## Dependence of the minimum direct gap of SiC (wurtzite) on thickness of a hydrogen-capped film with (10-10) faces

At what thickness of a hydrogen-capped film with (10-10) faces does the minimum direct gap of SiC (wurtzite) reach 3.11 eV within 0.01 eV? Runs with PBEsol in GPAW 26.7.0 settle this. Before these calculations, the geometries were relaxed with r2SCAN. Calculations are available only at 8, 10.7, 13.3 and 16 Å, so the answer must be chosen from these settings.

A first calculation at 10.7 Å yields 2.96 eV. The result lies below the target, but one run cannot tell which way the setting should move. A run at 13.3 Å gives 2.87 eV.

The change took the value further from the target, so the next setting, 8 Å, lies on the other side. It yields 3.11 eV. The target of 3.11 eV is thereby reached within the tolerance, after three runs in total.